# Search of films with (11-20) faces for a given surface energy

Target: a surface energy of 0.8 J/m² within 0.1 J/m², among 9 films with (11-20) faces. Each candidate is calculated in turn with PBEsol in GPAW. Earlier calculations give the following values of mean nearest-neighbour distance for the candidates:

```
candidate,crystal structure,film,mean nearest-neighbour distance (Å)
BaGa4Sn(11-20),P3m1,4.8 Å,2.7734
Co3Ge2(11-20),P-6m2,7.7 Å,2.3312
CrCdTeS(11-20),P3m1,7.6 Å,2.4934
AgInTe2(11-20),R3m,8.8 Å,2.7290
Be2GaCo4Ge(11-20),R-3m,7.7 Å,2.3122
GaAuTe2(11-20),R3m,6.7 Å,2.6075
HgCdSe2(11-20),P3m1,8.7 Å,2.5903
VSe(11-20),NiAs type,5.5 Å,2.3663
NbMoB4(11-20),P6/mmm,4.6 Å,1.9518
```

For films with (11-20) faces, earlier results link a larger mean nearest-neighbour distance mostly to a lower surface energy. The search uses this to choose candidates.

1. AgInTe2(11-20) comes first and gives 0.2 J/m².
2. To bring the value up, HgCdSe2(11-20) with a smaller mean nearest-neighbour distance (2.5903 Å) is calculated next: 0.2 J/m².
3. This is too low, so a crystal with a smaller mean nearest-neighbour distance comes next: VSe(11-20), with 2.3663 Å. It gives 0.8 J/m².

The result is within the tolerance, and this crystal is the one sought.